We look for the crystal among 14 crystals of four elements whose mean nearest-neighbour distance is 2.4713 Å, within 0.0400 Å, and calculate the mean nearest-neighbour distance of one candidate at a time with PBE in VASP. Each candidate's mean atomic mass is known in advance, as the following table shows.

| candidate | structure | mean atomic mass (u) |
|---|---|---|
| K2ZrZnSe4 | F-43m | 68.84 |
| NaYBiI | P4/mmm | 111.94 |
| Cs2Zn3N2O | P6/mmm | 63.25 |
| AlAgMo2O8 | P2 | 37.90 |
| Mg2ZnCuO4 | Amm2 | 30.19 |
| GaInAg2Se4 | I-4 | 89.52 |
| SrHfAl2O6 | P-3m1 | 41.61 |
| KLaNb2O6 | P4/mmm | 45.98 |
| Ti2V2Si3Sn | Pm | 50.07 |
| AlGaBiSb | R3m | 106.86 |
| La2LuScO6 | P4/mmm | 59.37 |
| HfV2SiC2 | P3m1 | 55.41 |
| ZrHfRuN3 | P2_1/m | 68.80 |
| Ti6AlInN2 | P4/mmm | 45.70 |

Among crystals of four elements, a higher mean atomic mass mostly goes with a larger mean nearest-neighbour distance, as earlier results show. The search uses this to pick candidates.

The search starts with HfV2SiC2, whose mean nearest-neighbour distance comes out at 2.1881 Å. Since the value is too low, the search moves to K2ZrZnSe4, whose mean atomic mass is higher at 68.84 u. Its result is 2.9758 Å. A linear estimate calls for a mean atomic mass of about 60.24 u. The nearest candidate still untried is La2LuScO6, at 59.37 u, and its result is 2.2252 Å. The last two results, joined by a straight line, reach the target at a mean atomic mass of about 62.47 u. Next comes Cs2Zn3N2O, the closest left at 63.25 u, which gives 2.4828 Å. The search therefore ends with this crystal, after four runs.